The question was at which pressure the lattice parameter b of TiNiSi (Pnma) would come to 3.657 Å, with a tolerance of 0.004 Å. Calculations with PBE in GPAW were used to answer it. Only the settings 0, 3, 6 and 9 GPa were accessible to the calculations.

At 0 GPa, the first calculation gave 3.666 Å. The next setting followed from physics: pressure usually shortens the lattice parameters. As the value was too high, we ran 6 GPa, which gave 3.626 Å. The results at 0 GPa and 6 GPa bracketed the target. A run at 3 GPa, in between, gave 3.645 Å. No setting met the requirement. The neighbouring settings 0 GPa and 3 GPa gave results on either side of 3.657 Å, and both were outside the tolerance. 0 GPa came closest, at 3.666 Å, and linear interpolation placed the target at roughly 1.3 GPa.